## Search among crystals that contain platinum for a target mean nearest-neighbour distance

Which of 15 crystals that contain platinum has a mean nearest-neighbour distance of 2.09 Å, within 0.02 Å? The mean nearest-neighbour distance is calculated with LDA in VASP 6.6.1, one candidate at a time. Before starting, the mean atomic mass of each crystal is available, as follows.

| candidate | structure | mean atomic mass (u) |
|---|---|---|
| TaMnAlPt | F-43m | 114 |
| PtS | rock salt | 114 |
| Hf2CoPtSi4 | Pm | 90 |
| Al4Pt3Rh | R3 | 100 |
| ZnPt2Se3 | P-3m1 | 115 |
| Au2PdPt | P-6m2 | 174 |
| Nb2PtSi2 | Immm | 87 |
| CuPt3 | Pmmm | 162 |
| Ag2Au3Pt | P4mm | 167 |
| PtGe | Pnma | 134 |
| NiPt7Si6Ge2 | Pm | 109 |
| Ba2Pt3O8 | R-3m | 76 |
| Ga7Pt3 | Im-3m | 107 |
| Pt4SiGe | P4/mmm | 147 |
| CrFeNi4Pt2 | Pmmm | 92 |

Within crystals that contain platinum, earlier results suggest that a higher mean atomic mass mostly means a larger mean nearest-neighbour distance. Candidates picked with that in mind.

Started with CuPt3. Its mean nearest-neighbour distance comes out at 2.66 Å. Since the last result is too high, tried Ba2Pt3O8 (a lower mean atomic mass, 76 u) and got 2.09 Å. This is the crystal sought (target 2.09 Å). Search stopped after two runs.